Searching crystals of space group R-3m for a crystal with a wanted minimum direct gap

Which of 13 crystals of space group R-3m has a minimum direct gap of 2.71 eV, within 0.10 eV? We calculate the minimum direct gap one candidate at a time with SCAN in VASP 6.6.1. All structures had been relaxed with PBE before these calculations. The mean atomic mass is already known for each candidate and is listed below.

| candidate | mean atomic mass (u) |
|---|---|
| AgSbS2 | 73 |
| ZnGeN2 | 42 |
| PbSnS2 | 98 |
| Cs4NbTlBr12 | 99 |
| MgGeN2 | 31 |
| AgAsS2 | 62 |
| HfSiO4 | 45 |
| ZnPb3S4 | 102 |
| AgBiS2 | 95 |
| Mn2SO | 39 |
| TiSiO4 | 23 |
| ZnPb3Se4 | 125 |
| Pb4SeS3 | 125 |

Among crystals of space group R-3m, a higher mean atomic mass has mostly gone with a smaller minimum direct gap in earlier results. We use this to pick candidates.

We start with Pb4SeS3, which gives 0.70 eV. The result is below the target. Next is AgSbS2, with a lower mean atomic mass of 73 u, giving 1.03 eV. Since the value falls short, we try TiSiO4, whose mean atomic mass is lower at 23 u. It gives 3.63 eV. A straight line through the last two results puts the target at a mean atomic mass of about 41 u. The closest remaining candidate is ZnGeN2 (42 u), which gives 1.27 eV. Fitting a straight line to the last two results gives a mean atomic mass near 30 u. Running MgGeN2, at 31 u, yields 3.13 eV. The last two results point, on a straight line, to a mean atomic mass of about 33 u. The nearest remaining crystal is Mn2SO, with 39 u, giving 1.75 eV. The search ends without a hit. Going by the results so far and the rule we followed, the mean atomic mass of the wanted crystal should lie between 31 u and 39 u. None of the untried candidates meets this. For reference, the nearest result was 3.13 eV, for MgGeN2.